### Locating a desired volume per atom among crystals that contain indium

Calculations with PET-MAD-S 1.6+D3(BJ) in UPET, performed for one candidate at a time, were used to find which of 11 crystals that contain indium has a volume per atom of 33.384 Å³, within 0.600 Å³.

The table below lists the known mean atomic mass of each candidate.

| candidate | mean atomic mass (u) |
|---|---|
| GaIn5N6 (P-4m2) | 61 |
| GaInHgTe4 (Ama2) | 128 |
| AlGa3In4N8 (Pm) | 50 |
| Al3GaIn2N6 (P31c) | 39 |
| GaIn2SbAs2 (Imm2) | 95 |
| In2SeS (Pmn2_1) | 85 |
| InB3P2N2 (P2_1/m) | 30 |
| InCuBr4 (C2/m) | 83 |
| Ga5InS6 (Cm) | 55 |
| In4AsP3 (I2_12_12_1) | 78 |
| In2HgSe4 (I-4) | 107 |

Guided by earlier results for crystals that contain indium, candidates were chosen on the basis that a higher mean atomic mass mostly goes with a larger volume per atom among them.

We began with InB3P2N2, whose volume per atom comes out as 13.976 Å³. The result falls short of the target. Moving to a higher mean atomic mass, we calculated In2HgSe4 (107 u) and obtained 28.635 Å³. Next, GaInHgTe4 was chosen for its higher mean atomic mass of 128 u, since the previous value was too low. It yields 33.474 Å³. With this result within the tolerance, the crystal meets the target of 33.384 Å³, and no further candidates were examined.